At which biaxial strain in the (0001) plane does the in-plane stress of Na3LiS4 (P-3m1) come to -1.204 GPa, within a tolerance of 0.200 GPa? Calculations with LDA, carried out in VASP 6.6.1, are used to answer this. Runs were possible at -2.4, -1.2, +1.2 and +2.4 % only, and the discussion below is confined to these settings.

Beginning at +2.4 %, the first run returns 1.997 GPa.
At -1.2 %, the calculation gives -1.186 GPa. This setting was selected because the preceding value was too high and because more stretching needs more tensile stress.
The result agrees with the target of -1.204 GPa to within the tolerance, so no further runs are required.